**The pressure needed for a chosen lattice parameter a in Zn2SeS (R3m)**

For Zn2SeS (R3m), which pressure brings the lattice parameter a to 3.859 Å, within 0.002 Å? We calculate it with SevenNet-l3i5+D3(BJ), using SevenNet 0.13.0. Any run has to use one of 0, 1, 2 and 3 GPa. Settings in between are not available.

We start at 1 GPa and get 3.891 Å.

The current value is too high, and pressure usually shortens the lattice parameters. So the next run uses 3 GPa. The result is 3.859 Å.

That is inside the tolerance. No further runs are needed.